At which pressure does the lattice parameter a of SnPBr (P3m1) come to 3.956 Å? The tolerance is 0.002 Å. To answer this, I ran rVV10 calculations in VASP 6.6.1. We were limited to runs at 0, 0.5, 1 and 2 GPa.

At 0 GPa, the first run gives 3.977 Å.

So far the result is too high. Since pressure usually shortens the lattice parameters, the next setting should be 1 GPa. The run with 1 GPa gives 3.956 Å. The result of 3.956 Å is within the tolerance. So the target is reached at 1 GPa. The search needed two runs.